Searching among germanium-doped crystals for a wanted substitution energy

We search among 11 germanium-doped crystals for one whose substitution energy equals 1.642 eV to within 0.100 eV. Each candidate is calculated in turn, using PET-MAD-S 1.6 in UPET. Earlier calculations give the change in volume per atom of each candidate, and these values are listed in the table below.

```
candidate  crystal structure                      defect  change in volume (%)
Ti8C5                   R-3m  Ge-doped, cell of 26 atoms                 4.198
SrAg4SbAs                R3m  Ge-doped, cell of 28 atoms                -0.157
Al5Ni2                  R-3m  Ge-doped, cell of 28 atoms                 0.111
Ti5Ga4              P6_3/mcm  Ge-doped, cell of 36 atoms                 0.088
Al2Ru                 I4/mmm  Ge-doped, cell of 48 atoms                 0.097
In4SbP2N               P-4m2  Ge-doped, cell of 32 atoms                 0.730
GaBiTeO6                P312  Ge-doped, cell of 54 atoms                 0.179
InAlSb2                P-4m2  Ge-doped, cell of 32 atoms                -1.376
Al2AsP                 P-4m2  Ge-doped, cell of 32 atoms                 0.446
BaBiO3                   R-3  Ge-doped, cell of 30 atoms                -4.640
GaMo3                  Pm-3n  Ge-doped, cell of 32 atoms                -0.127
```

In earlier results for germanium-doped crystals, a larger change in volume per atom has mostly been accompanied by a higher substitution energy. We use this trend to decide which of the candidates to examine. Our first calculation is for Ge-doped GaBiTeO6, and it returns a substitution energy of 0.619 eV. Because the last value is too low, the next candidate should have a larger change in volume per atom. Ge-doped In4SbP2N, at 0.730 %, is chosen and yields 1.242 eV. Since the value lies below the target, we turn to a crystal with a larger change in volume per atom, namely Ge-doped Ti8C5 with 4.198 %, and obtain 4.210 eV. The results gathered so far, read alongside the rule that steered the search, point to a change in volume per atom somewhere between 0.730 % and 4.198 % for the crystal we are looking for. None of the remaining candidates lies in that range, so the search stops here. Of all the crystals computed, Ge-doped In4SbP2N came nearest, at 1.242 eV.